The minimum direct gap of Mo2TeSeS2 (P3m1) was to be brought to 0.97 eV, within 0.01 eV, by choosing the strain along [11-20] under uniaxial stress. Each run used LDA in CP2K 2026.2. The crystal structures had been relaxed with rev-vdW-DF2 before these calculations. Runs were possible only at -1, -0.5, 0, +0.5 and +1 %.

The search started at 0 %, which gave 0.95 eV. The value was below the target. With a single run the direction was unknown, so a second run followed at +1 %, giving 0.91 eV. A linear estimate from the last two runs put the target near -0.50 %. The run at -0.5 %, the closest setting available, gave 0.97 eV. The tolerance was met at this point, and the search for 0.97 eV was complete.